### Search for a given mean nearest-neighbour distance among crystals that contain cadmium

Among 12 crystals that contain cadmium, the one sought has a mean nearest-neighbour distance of 3.117 Å, allowing 0.040 Å. Its mean nearest-neighbour distance is obtained candidate by candidate with MACE-MPA-0 in MACE 0.3.16.

The table lists the candidates with their known mean atomic masses.

```
candidate,structure,mean atomic mass (u)
ZnCd2O3,Immm,56.4
ZrHfCd2O6,R3,59.1
CdAgPO4,Cmcm,45.0
ScInCdO4,R3m,48.0
Cd3Ni2AgPtSn3,Pm,111.4
MnCd2Cu,P4/mmm,85.8
MgZn2Cd2Se5,C2/m,77.5
Cd3CuO4,C2/m,58.1
CdSe,rock salt,95.7
Hf2Cd,I4/mmm,156.5
CdPb2Se2S,Immm,119.5
CdHOF,P6_3mc,37.1
```

Within crystals that contain cadmium, earlier results link a higher mean atomic mass to a larger mean nearest-neighbour distance in most cases, which guides the choice of candidates.

The search opens with ZrHfCd2O6, whose mean nearest-neighbour distance comes out as 2.128 Å.

With the result too low, CdPb2Se2S is chosen for its higher mean atomic mass of 119.5 u. It returns 2.879 Å.

The value is below the target. A candidate with a higher mean atomic mass, Hf2Cd at 156.5 u, gives 3.090 Å.

That value meets the target of 3.117 Å, so this crystal is the one looked for.